Among 8 crystals that contain strontium, we look for a density of states near the Fermi level of 0.772 states/eV per atom with a tolerance of 0.020 states/eV per atom. The density of states near the Fermi level of each candidate is calculated with WC in Quantum ESPRESSO 7.5, one at a time. The crystal structures were relaxed beforehand with a different method, PBE.

The mean atomic mass is known for all candidates and is given below.

```
candidate           mean atomic mass (u)
Sr2RuS2O2 (Imm2)                   53.20
Sr2RuSnO6 (I4/m)                   49.10
Sr2TiNbO6 (P4/mmm)                 41.20
Sr2MgIrO6 (Fm-3m)                  48.78
Sr2MgReO6 (Fm-3m)                  48.17
Sr2ScVO6 (P4/mmm)                  36.71
SrRuSO2 (P4/mmm)                   50.55
Sr2MgReSe6 (Fm-3m)                 85.96
```

To decide which candidate to try, we use what is known about crystals that contain strontium. Earlier results show that those with a higher mean atomic mass mostly have a higher density of states near the Fermi level.

1. We start with SrRuSO2, which gives 0.693 states/eV per atom.
2. This is too low, so the next candidate should have a higher mean atomic mass. We take Sr2RuS2O2, whose mean atomic mass is 53.20 u. It gives 0.449 states/eV per atom.
3. Sr2RuS2O2 gives a result further from the target, although the rule of thumb suggested otherwise. Other factors besides the mean atomic mass play a role. The search continues. To raise the result, we choose a higher mean atomic mass. The candidate Sr2MgReSe6 (85.96 u) gives 0.777 states/eV per atom.

This matches the target of 0.772 states/eV per atom within the tolerance, so this crystal is the one we are looking for.